The aim here is to find which of 9 point defects in crystals that contain arsenic has a change in volume per atom of 3.21 % within 0.09 %, calculating the change in volume per atom with r2SCAN in GPAW 26.7.0 for one candidate at a time. Earlier calculations give the distance to the site's neighbours of every candidate, and these values are collected in the following table.

| candidate | crystal structure | defect | mean distance to neighbours (Å) |
|---|---|---|---|
| Al2GaAs3 | P3m1 | Sb-doped, cell of 24 atoms | 2.588 |
| Ga3SbAs2 | P3m1 | Se-doped, cell of 24 atoms | 2.604 |
| Al5GaAs6 | Cm | Ge-doped, cell of 36 atoms | 2.440 |
| OsAs2 | Pnnm | Sb-doped, cell of 24 atoms | 2.581 |
| Ca2AsCl | P3m1 | Se-doped, cell of 36 atoms | 2.869 |
| Al4AsP3 | Pm | S-doped, cell of 32 atoms | 2.454 |
| Al3Ga2As5 | R3m | Zn-doped, cell of 30 atoms | 2.444 |
| Al3SbAsP | P3m1 | 16.7% Si | 2.475 |
| AlAs | zinc blende | 12.5% Sn | 2.639 |

Since earlier results for point defects in crystals that contain arsenic mostly pair a larger distance to the site's neighbours with a larger change in volume per atom, candidates were chosen with this in mind.

1. The first calculation, for Al3SbAsP with 16.7% Si, gives a change in volume per atom of −0.23 %.
2. To raise the value, the search moves to a larger distance to the site's neighbours and takes AlAs with 12.5% Sn (2.639 Å), which gives 3.18 %.

This crystal meets the target within the tolerance and ends the search.